We look for the share of Te replaced by Se that brings the transverse speed of sound of SrTe (rock salt) to 2.46 km/s, with a tolerance of 0.02 km/s. Each run uses PBE in CP2K. Only the settings 0, 25, 50, 75 and 100 % are available for runs.

You start at 25 % and obtain 2.25 km/s. That is too low, and one run does not show which way to go, so the second run uses 75 %. It gives 2.42 km/s. The last step went the right way but not far enough, so the next run goes further, to 100 %. It gives 2.53 km/s. No setting reaches the target of 2.46 km/s. The neighbouring settings 75 % and 100 % give results on either side of it, but neither lies within the tolerance. The closer one is 75 %, with 2.42 km/s. A straight line between the two results crosses the target at about 84 %.

The following table gathers the runs described above, in the order in which they ran.

```
share replaced (%),transverse speed of sound (km/s)
25,2.25
75,2.42
100,2.53
```